Selecting from crystals that contain nickel by degree of spin polarisation near the Fermi level

One candidate at a time, calculations with RPBE in SIESTA 5.4.2 determine the degree of spin polarisation near the Fermi level until one of 9 crystals that contain nickel gives 37.81 % within 2.00 %. For each candidate, the mean nearest-neighbour distance is already known from earlier calculations:

```
candidate     structure  mean nearest-neighbour distance (Å)
Co2Ni2PtSi3          Pm                                2.350
FeNiIr2          P4/mmm                                2.632
AlCoNiIr          F-43m                                2.553
FeNiPt2          P4/mmm                                2.693
FeCo2Ni          P4/mmm                                2.503
LaNi5            P6/mmm                                2.547
CoNiO2             R-3m                                2.120
NbNi3        Cu3Au type                                2.625
NiAg2O2            R-3m                                2.261
```

Earlier results for crystals that contain nickel show that those with a larger mean nearest-neighbour distance mostly have a lower degree of spin polarisation near the Fermi level. This guides the choice of candidates.

A calculation for FeNiIr2, the first candidate, gives a degree of spin polarisation near the Fermi level of 9.64 %. The result falls short of the target. The search moves to a smaller mean nearest-neighbour distance and takes FeCo2Ni (2.503 Å), which gives 75.17 %. A straight line through the last two results puts the target at a mean nearest-neighbour distance of about 2.577 Å. Among the remaining candidates, AlCoNiIr comes nearest (2.553 Å) and gives 55.69 %. A straight line through the last two results reaches the target at a mean nearest-neighbour distance near 2.599 Å. Nearest among those left is NbNi3 (2.625 Å), with a result of 38.38 %. This matches the target of 37.81 %, and the search ends after four runs.